Which crystal has a density of 2.69 g/cm³, within 0.20 g/cm³? There are 15 crystals of space group P-3m1 that contain sulfur to choose from. We calculate the density for one at a time, with r2SCAN in the unnamed plane-wave code.

The mean atomic mass is known in advance for each crystal. Here are the values.

```
candidate  mean atomic mass (u)
Cd3TeS2                      88
Pb3SeS2                     127
KTiS2                        38
Mg2PbSe2S                    74
CrCuS2                       45
Mg2SnS3                      44
Sn3TeS2                      91
Cd3SeS2                      80
Ba3SeS2                      93
WMo2S9                       55
HgPb2SeS2                   126
CaMg2S3                      31
Lu3Sb2S                     133
CdPb2SeS2                   112
La3Sb2S                     115
```

To choose, we look at earlier results for crystals of space group P-3m1 that contain sulfur. There, a higher density mostly goes with a higher mean atomic mass. The search begins with WMo2S9, which gives 3.62 g/cm³. Too high. We move to a lower mean atomic mass and choose Mg2SnS3 (44 u). This gives 3.64 g/cm³. For Mg2SnS3 the value moved the wrong way. The rule of thumb fails here. The mean atomic mass alone does not decide the result. We continue. We are too high. A crystal with a lower mean atomic mass should help. CaMg2S3 has 31 u and gives 2.64 g/cm³. This crystal is the one we were looking for.